At what biaxial strain in the (001) plane does the mean nearest-neighbour distance of ZrAs (rock salt) reach 2.727 Å, to within 0.001 Å? This is answered with a series of PBE calculations in GPAW 26.7.0. The workflow supports runs at the following settings only: 0, +0.5, +1 and +1.5 %.

At 0 %, the initial run yields 2.731 Å.

The first run used a setting at the end of the available range, and its result was too high. Only settings on one side therefore remain, and the next to try is +1 %, which gives 2.723 Å.

A linear estimate from the last two results puts the target at roughly +0.50 %, so the next run is at +0.5 %. It gives 2.727 Å.

This meets the target of 2.727 Å within the tolerance, which concludes the search.